Target: a band gap of 0.87 eV ± 0.05 eV. Candidates: 11 films with (100) faces that contain tellurium. Method: PBEsol, VASP, one candidate per run.

The mean nearest-neighbour distance of each candidate is known from earlier calculations and is listed below.

```
candidate         crystal structure                     film  mean nearest-neighbour distance (Å)
TeO2(100)                  P4_32_12                    9.6 Å                               1.8976
SnPb2Te2Se(100)                Imm2                    8.9 Å                               2.8920
Cd2Hg3Te4Se(100)               Imm2                    9.1 Å                               2.7087
Te8Se(100)                       C2                    3.7 Å                               2.7328
TaNbTe8(100)                   P422                   19.4 Å                               2.8694
Zn5TeSeS3(100)                 Imm2                    5.9 Å                               2.3378
ZnNiAs2Te2(100)              Pmn2_1                    4.3 Å                               2.3840
Rb2SnPbTe4(100)                   –   7 Å, Rb at the surface                               3.0980
GaIn3Te4(100)                 I-42m                    4.1 Å                               2.8709
YAgTe2(100)                 P-42_1m                    3.5 Å                               2.7216
Te(100)                           –  11 Å, Te at the surface                               3.0599
```

The choice is guided by earlier results for films with (100) faces that contain tellurium: in most of them, a larger mean nearest-neighbour distance is accompanied by a smaller band gap.

Candidate 1: Zn5TeSeS3(100). Result: 1.35 eV.

Above target. Next: Cd2Hg3Te4Se(100), larger mean nearest-neighbour distance (2.7087 Å). Result: 0.86 eV.

The crystal sought has thus been found, and the search is complete.